To find a crystal with a change in volume per atom of 1.13 % (tolerance 0.10 %) among 13 tantalum-doped crystals, we calculated candidates individually with PBEsol in VASP. Earlier calculations provide the distance to the site's neighbours for every candidate, as given below.

| candidate | crystal structure | defect | mean distance to neighbours (Å) |
|---|---|---|---|
| YIr2Si2 | P4/nmm | Ta-doped, cell of 30 atoms | 3.1162 |
| Ba2Zr7O16 | R-3 | Ta-doped, cell of 25 atoms | 2.0163 |
| ZrV2 | cubic Laves | Ta-doped, cell of 24 atoms | 2.9867 |
| KSrNbPO6 | F-43m | Ta-doped, cell of 40 atoms | 2.0183 |
| ScCo2Sn | Heusler | Ta-doped, cell of 32 atoms | 2.5754 |
| SrPt2 | cubic Laves | Ta-doped, cell of 24 atoms | 3.1996 |
| MgTiO3 | R3c | Ta-doped, cell of 40 atoms | 1.9173 |
| NbCo4Mo | F-43m | Ta-doped, cell of 24 atoms | 2.7571 |
| ZnS | P6_3mc | Ta-doped, cell of 36 atoms | 2.3673 |
| Nb2MoN3 | P-6m2 | Ta-doped, cell of 24 atoms | 2.1999 |
| VO2 | P4_2/mnm | Ta-doped, +1.6% biaxial strain in the (001) plane, cell of 24 atoms | 1.9837 |
| ZrHfTi2N4 | I4/mmm | Ta-doped, cell of 32 atoms | 2.1708 |
| TiNbCo6 | P4/mmm | Ta-doped, cell of 32 atoms | 2.5289 |

Earlier results for tantalum-doped crystals show that those with a larger distance to the site's neighbours mostly have a smaller change in volume per atom, and this trend guided the choice of candidates. Starting with Ta-doped SrPt2, we obtain a change in volume per atom of -1.52 %. The result falls short of the target. Moving to a smaller distance to the site's neighbours, we calculated Ta-doped ZrHfTi2N4 (2.1708 Å) and obtained -0.64 %. With the value below the target, we turned to Ta-doped MgTiO3, whose distance to the site's neighbours is smaller at 1.9173 Å, giving 1.06 %. Accordingly, this is the crystal being sought, found after three runs.